# Screening crystals of space group I-42d for a target minimum direct gap

Among 13 crystals of space group I-42d, a crystal is sought whose minimum direct gap lies within 0.06 eV of 1.53 eV. The minimum direct gap is obtained candidate by candidate from PBE calculations in VASP 6.6.1. The candidates and their mean nearest-neighbour distances, as known from earlier calculations, are summarised below.

```
candidate  mean nearest-neighbour distance (Å)
CuBO2                                   1.6624
MgCdTe2                                 2.8288
GaCuS2                                  2.3163
ScCuSe2                                 2.4946
GaAgTe2                                 2.7108
GaInN2                                  2.0306
Cd2SiO4                                 1.8214
KNiO2                                   2.0737
Zn2SiO4                                 1.7510
InAlN2                                  1.9803
GeSiC2                                  1.9218
La2CdTe4                                3.0605
Hf2SiN4                                 1.8448
```

Earlier results for crystals of space group I-42d show that those with a larger mean nearest-neighbour distance mostly have a smaller minimum direct gap, and this guides the choice of candidates. The search started from La2CdTe4, for which the calculated minimum direct gap is 0.51 eV. As the value is too low, the search moved to a smaller mean nearest-neighbour distance, taking ScCuSe2 (2.4946 Å). The outcome was 1.32 eV. Joining the last two results by a straight line gives a mean nearest-neighbour distance of about 2.3479 Å for the target. Among those left, GaCuS2 (2.3163 Å) is nearest, and its result was 0.69 eV. The result for GaCuS2 did not follow the rule of thumb and moved away from the target. The mean nearest-neighbour distance is therefore not the sole determinant, and the search continues. Because the result is too low, a candidate with a smaller mean nearest-neighbour distance followed, namely Cd2SiO4 with 1.8214 Å. The calculated value is 1.59 eV. This crystal meets the requirement, and the search is accordingly closed.